Finding the number of layers that gives SnSe2 (CdI2 type) the wanted band gap

The question here is which number of layers gives SnSe2 (CdI2 type) a band gap of 0.577 eV, within 0.003 eV, and we settled it with PBEsol+D3(BJ)+SOC calculations in VASP. The geometries used here come from earlier relaxations with PBE+D3(BJ). Calculations are available only at 1, 2, 3 and 4 layers, so the answer is limited to these settings.

Starting at 1 layer, we obtain 0.674 eV. With the first run at an extreme setting giving too high a value, there was only one way to go, and 3 layers was run next, giving 0.569 eV. With the target between the values at 1 layer and 3 layers, we tried 2 layers, between the two, which yields 0.577 eV. This is within the tolerance, which ends the search after three runs.

All of these runs are collected in the following table in the order in which they were carried out.

```
layers  band gap (eV)
1               0.674
3               0.569
2               0.577
```